The target is a volume per atom of 23.7 Å³ for Sb2TeS2 (I4/mmm), with a tolerance of 0.1 Å³. Runs with PBEsol in GPAW 26.7.0 are made at different values of the pressure until it is met. Runs can be carried out at 0, 2, 4 and 8 GPa, and at no other setting.

At 0 GPa, the first calculation gives 24.5 Å³.
Because pressure lowers the volume per atom, the search can respond to a value that is too high in a definite way. It continues with 2 GPa. That run gives 23.7 Å³.
This lies within the tolerance of the target, and the search ends.